Finding the biaxial strain in the (001) plane that gives KSbS2 (C2/c) a wanted volume per atom

For KSbS2 (C2/c), we search for the biaxial strain in the (001) plane that yields a volume per atom of 31.61 Å³, allowing a deviation of 0.06 Å³. Each trial is a calculation with PBE in Quantum ESPRESSO 7.5. The calculations, however, can only be carried out at -0.75, 0, +0.75 and +1.5 %, and at no other settings.

We begin at 0 %, where the calculation yields 30.84 Å³. The result up to this point is too low. It is known that stretching a crystal usually gives it more volume, so the setting has to be shifted accordingly, and with +0.75 % the calculation gives 31.22 Å³. Drawing a straight line through the two latest results, we expect the target near +1.52 %. We therefore run at +1.5 %, the closest setting available, and obtain 31.60 Å³. With this result inside the tolerance, the search stops, having taken three runs in total.